At which share of Hf replaced by Al does the longitudinal speed of sound of HfB2 (P6/mmm) come to 7.343 km/s, within 0.050 km/s? I answered this with calculations using PBEsol in VASP 6.6.1. Only 0, 25, 50 and 75 % can be used as settings.

Starting at 25 %, I obtain 7.483 km/s. Because the result is too high and a single point gives no direction, the next run was at 50 %. It yields 7.566 km/s.

The change went the wrong way. Turning to the other side, at 0 %, gives 7.312 km/s. That is close enough to the target of 7.343 km/s, and no further runs were needed.